**YPtSb (half-Heusler): share of Y replaced by Sc required for a target Young's modulus**

At which share of Y replaced by Sc does the Young's modulus of YPtSb (half-Heusler) come to 150.32 GPa, within 0.80 GPa? This is determined with PBEsol in VASP. The accessible settings are limited to 0, 25, 50, 75 and 100 %.

At 25 %, the first run yields 141.25 GPa. The result is below the target. To find the direction, a second run is made at 0 %, which gives 137.71 GPa. From a straight line through the last two results, the target lies at about 89 %. We run at 100 %, the nearest setting available, and obtain 153.28 GPa. A straight line through the last two runs reaches the target at about 81 %. The nearest available setting, 75 %, gives 150.39 GPa. The result matches the target of 150.32 GPa within tolerance, and no further runs are needed.